Here's the question: at which strain along [0001] under uniaxial stress does the volume per atom of YAlO3 (R-3c) reach 9.89 Å³, to within 0.01 Å³? We answer it with PBEsol calculations in VASP 6.6.1. Before guessing, remember that the setting can only be -3.6, -2.4, -1.2 and 0 %, because those are the runs we are able to do.

Starting with 0 %, the result is 10.05 Å³. With the value too high, and given that stretching a crystal usually gives it more volume, the next setting to try is -1.2 %. It gives 9.97 Å³.

If the change were linear, the target would be at about -2.4 %. Nearest to that is -2.4 %, and the run there gives 9.89 Å³. Here the result is inside the tolerance, and the search is done after three runs.